# Finding the biaxial strain in the (110) plane that gives RuSn2 (I4/mcm) the wanted volume per atom

This page tracks a search: what biaxial strain in the (110) plane brings the volume per atom of RuSn2 (I4/mcm) to 19.75 Å³, to within 0.05 Å³? The calculations use HSE06 in the unnamed plane-wave code. We pick the answer from -2, -1, 0, +1 and +2 %, because those are the only settings we can run.

Our first run uses 0 % and returns 19.26 Å³.

With the value too low, we turn to +2 %, because stretching a crystal usually gives it more volume. This run gives 19.77 Å³. This meets the target of 19.75 Å³ within the tolerance, which ends the search after two runs.